The question addressed here is the pressure needed for the lattice parameter a of NaBr2F (P4/mmm) to reach 3.40 Å within 0.01 Å. It is answered by LDA calculations run in SIESTA. Calculations are available only at 0, 0.5, 1 and 1.5 GPa.

At 0 GPa, the starting point, the value is 3.47 Å.

So far the value is too high. It is known that pressure usually shortens the lattice parameters. The next run accordingly used 1 GPa and obtained 3.42 Å.

A linear estimate from the last two runs places the target near 1.40 GPa. The closest setting that can be used is 1.5 GPa, and it yields 3.40 Å.

This satisfies the tolerance around the target 3.40 Å, and the search concludes after three runs.